Which of 15 crystals that contain lead has a volume per atom of 14.68 Å³, within 0.90 Å³, is determined by calculating the volume per atom for one candidate at a time with PW91 in SIESTA.

Values of mean atomic mass, already known, are tabulated for the candidates below.

```
candidate               mean atomic mass (u)
La2AgAu4Pb (R-3m)                     172.60
PdPbS2 (Imma)                          94.44
Ba2ZrPbO6 (P4/mmm)                     66.91
Cs2Pb2Br3Cl3 (P-4m2)                  102.63
SiPbC2 (P3m1)                          64.83
BaTi2PbO6 (P4/mmm)                     53.63
MgPb2TeSe2 (Imm2)                     120.71
LaTaPb2O6 (R-3)                        83.03
Pb6SeS5 (P-6m2)                       123.54
SrAl2PbO6 (P4/mmm)                     44.48
SrTi2PbO6 (Fm-3m)                      48.65
PbSnS2 (Pmm2)                          97.51
ZrTiPb2O6 (P4mm)                       64.95
Ba4ZrHfPb2O12 (I4/mmm)                 71.27
Ba2HfPbO6 (P4/mmm)                     75.63
```

The choice is guided by earlier results for crystals that contain lead, in which a higher mean atomic mass mostly came with a larger volume per atom.

Calculation of the first candidate, La2AgAu4Pb, yields 23.18 Å³.

As the last value lies above the target, Pb6SeS5, with a lower mean atomic mass of 123.54 u, follows. It yields 33.84 Å³.

A step away from the target is seen for Pb6SeS5, against the rule of thumb. The mean atomic mass is thus not all that matters. The search is resumed. With the result too high, SrTi2PbO6 is calculated next, as its mean atomic mass of 48.65 u is lower. The value obtained is 12.32 Å³.

A straight line through the last two results puts the target at a mean atomic mass of about 56.86 u. Of the remaining candidates, BaTi2PbO6 comes nearest (53.63 u) and gives 12.78 Å³.

A higher mean atomic mass is sought because the last value is too low. The candidate SiPbC2 (64.83 u) is taken and gives 14.65 Å³.

The target of 14.68 Å³ is met, so this is the crystal that was looked for.